To identify which of 12 crystals that contain silicon had a density of 5.172 g/cm³ within 0.300 g/cm³, the candidates were calculated individually with PBEsol in VASP 6.6.1. Values of the mean atomic mass, already known for every candidate, are given in the table below.

| candidate | structure | mean atomic mass (u) |
|---|---|---|
| NiCuSi2 | Pmn2_1 | 44.6 |
| Si3SnO8 | R3m | 27.6 |
| SiSb2 | Pa-3 | 90.5 |
| BaSi2 | P6/mmm | 64.5 |
| ZrMo3Si8 | C222 | 50.3 |
| HfNiPt2Si4 | Pm | 92.5 |
| Li4La4SiGe5 | Cm | 69.6 |
| ZrTiTaNiSi4 | Pm | 61.4 |
| Pt6Si5 | P2_1/m | 119.2 |
| Si3Sb4 | P-43m | 81.6 |
| TiSi3C4 | R3m | 22.5 |
| Co2Ni2RuSi10 | R3m | 41.1 |

For crystals that contain silicon, previous results indicated that the mean atomic mass and the density mostly rose together, those with a higher mean atomic mass having a higher density. This informed the selection.

The first candidate was ZrTiTaNiSi4, whose density came out as 6.751 g/cm³.

As the value exceeded the target, the next candidate was NiCuSi2, whose mean atomic mass was lower at 44.6 u. The result was 5.913 g/cm³.

By a linear estimate from the two latest results, the target corresponds to a mean atomic mass of about 29.7 u. The closest remaining candidate, Si3SnO8 at 27.6 u, yielded 2.343 g/cm³.

A straight line through the last two results put the target at a mean atomic mass of about 41.1 u. Of the candidates left, Co2Ni2RuSi10 came nearest, at 41.1 u, and it gave 5.222 g/cm³.

The value agreed with the target of 5.172 g/cm³, so this crystal was taken as the one sought.